Among 9 films that contain tantalum, one is sought whose ionisation energy equals 6.922 eV within 0.100 eV. The candidates are calculated one after the other with r2SCAN in VASP.

Earlier calculations give the following values of mean nearest-neighbour distance for the candidates.

```
candidate       crystal structure    film  mean nearest-neighbour distance (Å)
ScTaN2(11-20)            P6_3/mmc   6.1 Å                               2.0711
Ta2CoO6(001)             P4_2/mnm   4.5 Å                               1.8677
Ba2TaBiO6(010)               C2/m  12.2 Å                               2.1284
LaTi2TaO8(100)              I-4m2  10.6 Å                               1.8701
TaRhO4(110)                I4_1md   7.1 Å                               1.9215
TaAsO(010)                 P2_1/c   5.6 Å                               2.1059
TaNbO5(010)                P2_1/m   3.8 Å                               1.8504
TaVO5(001)                 P2_1/m  12.4 Å                               1.8064
LiTaO2(11-20)            P6_3/mmc   4.3 Å                               1.9262
```

Among films that contain tantalum, the ionisation energy has in earlier results mostly fallen as the mean nearest-neighbour distance rises, and the search is guided accordingly.

1. The search begins with Ta2CoO6(001). Its ionisation energy is calculated to be 8.062 eV.
2. The result lies above the target. The next choice is therefore LiTaO2(11-20), whose mean nearest-neighbour distance of 1.9262 Å is larger. Its result is 3.209 eV.
3. The last two results, joined by a straight line, point to a mean nearest-neighbour distance of about 1.8814 Å. The nearest candidate left is LaTi2TaO8(100) (1.8701 Å), which gives 6.989 eV.

This lies within the tolerance, and the crystal is accordingly the one sought.